## Screening crystals of space group I4mm for a target elastic constant C12

Which of 17 crystals of space group I4mm has an elastic constant C12 of 79.75 GPa, within 7.00 GPa, is determined by calculating the elastic constant C12 of one candidate at a time with PET-OMat-S in UPET. Values of mean nearest-neighbour distance for the candidates, as obtained in earlier calculations, are collected below.

| candidate | mean nearest-neighbour distance (Å) |
|---|---|
| NiRuSi3 | 2.39 |
| Ni4Pd3SiGe4 | 2.43 |
| VWSi | 2.65 |
| CaFe2AsP | 2.40 |
| Ti2CrC2N | 2.09 |
| LaRhSn3 | 2.76 |
| Ti2NbCN2 | 2.12 |
| Zr2NbCN2 | 2.25 |
| HfW2Si3Ge3 | 2.67 |
| Hf2NbCN2 | 2.24 |
| DyCo2GeSn | 2.52 |
| GaAuSn | 2.90 |
| Cu2Au2SnSb | 2.72 |
| AlIn2SbP2 | 2.62 |
| Ti2V2Si4As3P | 2.55 |
| BaCuGe3 | 2.74 |
| HfTaNbN3 | 2.18 |

For crystals of space group I4mm, earlier results indicate that the elastic constant C12 is mostly lower where the mean nearest-neighbour distance is larger. This trend is used to select the next candidate.

For the first candidate, Ni4Pd3SiGe4, the elastic constant C12 comes out as 108.00 GPa. This is above the target, so a crystal with a larger mean nearest-neighbour distance is taken next: DyCo2GeSn, with a mean nearest-neighbour distance of 2.52 Å. It gives 76.13 GPa. The value is within the tolerance of the target, so this is the crystal that was looked for, and two runs were needed.